This search goes through 14 crystals that contain oxygen to find one with a minimum direct gap of 1.15 eV, within 0.20 eV. Candidates are calculated one by one with PBEsol, using Quantum ESPRESSO 7.5.

Earlier calculations give the formation energy of each candidate, as listed below.

```
candidate   structure  formation energy (eV/atom)
ScAlSi2O7          C2                     -3.0967
SnS2O6           Pa-3                     -1.3185
KSc2AgO4         C2/m                     -2.5211
Ba2CaTi3O9       Cmm2                     -3.2176
Zn4Ga2O7     P6_3/mmc                     -1.6252
CaZrO3           P4mm                     -3.2839
RuO2         fluorite                     -0.9570
TiFe2PbO6          R3                     -1.7760
Sr2ZrHfO6        I4/m                     -3.4380
Al3Cu2AgO6       C2/m                     -2.0802
Hf2Ti3O10        C2/m                     -3.1470
Y2Si2O7        P2_1/m                     -3.3221
Li6NbAsO8          P2                     -2.1741
TaInPb2O6        I4/m                     -1.9218
```

To decide which candidate to try, we use what is known about crystals that contain oxygen. Earlier results show that those with a higher formation energy mostly have a smaller minimum direct gap. The first calculation is for ScAlSi2O7 and gives 4.73 eV. The value exceeds the target, so a crystal with a higher formation energy comes next. For RuO2, with -0.9570 eV/atom, the result is 1.06 eV. The value is within the tolerance. This crystal is therefore the one sought, and the search ends after two runs.